## Matching a target minimum direct gap within a set of crystals that contain carbon

Here we search among 15 crystals that contain carbon for a crystal with a minimum direct gap of 10.6 eV, give or take 0.3 eV. Each candidate is calculated separately with GLLB-SC in GPAW 26.7.0. The structures used here were not relaxed with the same method but had been relaxed beforehand with r2SCAN.

We already know the mean atomic mass for all candidates, and it is listed below.

```
candidate     structure  mean atomic mass (u)
GeC         zinc blende                  42.3
CaCN2              R-3m                  20.0
TiSiC2              R3m                  25.0
CO2            P4_12_12                  14.7
SiC                Pnnm                  20.0
CaAs2C             R-3m                  50.5
HfSiC2           P6_3mc                  57.6
Ca2HgC3N6          C2/m                  33.4
Si2PbC3          P6_3mc                  49.9
MgCN2              R-3m                  16.1
NaCNO               R3m                  16.3
Mg2C       antifluorite                  20.2
TiSi3C4            Amm2                  22.5
SiC         zinc blende                  20.0
Si5SnC6              C2                  27.6
```

Earlier work on crystals that contain carbon shows a trend that helps here, since a higher mean atomic mass tends to come with a smaller minimum direct gap. Following this trend, we can pick the next candidate more sensibly.

For CaCN2, the first candidate, the result is 7.4 eV. The result is too low. Following our rule, we turn to CO2, which has a lower mean atomic mass of 14.7 u, and obtain 10.7 eV. Since this result falls within the tolerance, we have found the crystal that matches 10.6 eV, after two runs.